## Finding the pressure that gives Si5GeN8 (I-4) a chosen maximum zone-centre phonon frequency without LO shift

Target: a maximum zone-centre phonon frequency without LO shift of 983 cm⁻¹ for Si5GeN8 (I-4), within 3 cm⁻¹. The setting to vary is the pressure. All runs use PBEsol in Quantum ESPRESSO. Only 0, 4, 8 and 12 GPa can be used. Other settings are not available for runs.

The first run is at 0 GPa. It gives 937 cm⁻¹. No setting lies past the one used first. That first value was too low. The search can therefore move in one direction only. It moves to 8 GPa, which gives 972 cm⁻¹. A linear estimate from the last two runs points to about 10.5 GPa. The closest setting that can be used is 12 GPa. The result there is 989 cm⁻¹. No setting meets the target. Its value, 983 cm⁻¹, falls between the results for 8 GPa and 12 GPa. These two settings are neighbours. Both miss by more than the tolerance. 12 GPa comes closest, with 989 cm⁻¹. Linear interpolation puts the target at about 10.6 GPa.